The search is among 10 films with (110) faces. The target is an ionisation energy of 3.99 eV, within 0.08 eV. Calculations are made singly, with r2SCAN in GPAW.

Values of band gap from earlier calculations are available for all candidates. They are shown here.

```
candidate,crystal structure,film,band gap (eV)
SrMgSe2(110),P4/mmm,14.8 Å,1.62
KCl(110),CsCl type,13.2 Å,5.11
GeSnSe2(110),Cmc2_1,4.2 Å,1.41
InCuTe2(110),I-42d,8.9 Å,1.02
Rb2SiF6(110),Fm-3m,5.9 Å,7.62
ZnSnAs2(110),I-42d,8.3 Å,0.69
AlP(110),zinc blende,11.6 Å,1.63
ZrCoSb(110),half-Heusler,4.3 Å,0.26
AlAs(110),zinc blende,12.2 Å,1.39
TiRuTe(110),half-Heusler,6.4 Å,0.25
```

Among films with (110) faces, a larger band gap has mostly been found together with a higher ionisation energy. The choice of candidates is guided by this. The first candidate is ZnSnAs2(110). Its ionisation energy comes out as 5.11 eV. The value is too high. The next candidate, TiRuTe(110), has a smaller band gap (0.25 eV). For it, 4.03 eV is obtained. The target of 3.99 eV is met by this crystal. The search stops here.